Calculations with LDA in VASP 6.6.1 serve to find the biaxial strain in the (0001) plane that brings the volume per atom of ScAl2InAs4 (P3m1) to 24.93 Å³, to within 0.05 Å³. Calculations are available only at -1.5, -0.75, 0, +0.75 and +1.5 %, so the answer must be chosen from these settings.

The first run, at −1.5 %, gives 24.37 Å³. Because stretching a crystal usually gives it more volume, a value that is too low calls for a move to −0.75 %. That setting gives 24.60 Å³. A linear estimate places the target at about +0.33 %. At 0 %, the nearest available setting, the result is 24.83 Å³. The change was in the right direction yet fell short, and +0.75 % is tried next, with 25.06 Å³ as the result. Between the neighbouring settings 0 % and +0.75 % the result crosses 24.93 Å³, but no available setting lands within the tolerance. The closest is 0 %, at 24.83 Å³. A linear estimate puts the crossing at about +0.33 %.